Finding the strain along [111] under uniaxial stress that gives GaP (zinc blende) its wanted mean nearest-neighbour distance

This search targets a mean nearest-neighbour distance of 2.359 Å, within 0.002 Å, for GaP (zinc blende). The variable is the strain along [111] under uniaxial stress, and PBE calculations in Quantum ESPRESSO supply each value. Only the settings -2, -1, 0, +1 and +2 % enter the calculations, so the answer must come from among them.

At 0 %, the first calculation yields 2.385 Å.

The value so far is too high. Since stretching a crystal usually moves its atoms apart, the search moves to -1 %, which gives 2.371 Å.

A straight line through the last two runs reaches the target at about -1.9 %. The nearest available setting is -2 %, and it gives 2.358 Å.

With this result inside the tolerance, the search concludes.

All of these runs appear in the following table, in the order in which they were carried out.

```
strain (%),mean nearest-neighbour distance (Å)
0,2.385
-1,2.371
-2,2.358
```